For GaAlN2 (Cm), the biaxial strain in the (100) plane is sought at which the volume per atom comes to 11.033 Å³, with a tolerance of 0.020 Å³. The runs are r2SCAN calculations performed in VASP. Calculations can be carried out only at -0.75, 0, +0.75 and +1.5 %.

A first calculation at +1.5 % gives 11.154 Å³. The current value is too high. It is known that stretching a crystal usually gives it more volume. The search therefore moves to +0.75 %, which yields 11.031 Å³. With 11.031 Å³ at +0.75 %, the target of 11.033 Å³ is met, after two runs. Interpolation between the runs places the setting for exactly 11.033 Å³ at about +0.762 %.